### Determination of the pressure at which H3CF (P2_1/c) attains a prescribed volume per atom

For H3CF (P2_1/c), the pressure is sought at which the volume per atom amounts to 7.673 Å³, with a tolerance of 0.070 Å³. Calculations with PET-OMAD-S+D3(BJ) in UPET serve to find it. The settings open to calculation are restricted to 0, 0.5, 1 and 1.5 GPa.

At 1 GPa, the first run yields 8.017 Å³. The value obtained so far is too high. Since pressure lowers the volume per atom, the next run is made at 1.5 GPa, which gives 7.670 Å³. The deviation from the target of 7.673 Å³ is within the tolerance, so the search stops here, after two runs in all. The setting at which exactly 7.673 Å³ would be reached is estimated by interpolation between the runs as about 1.496 GPa.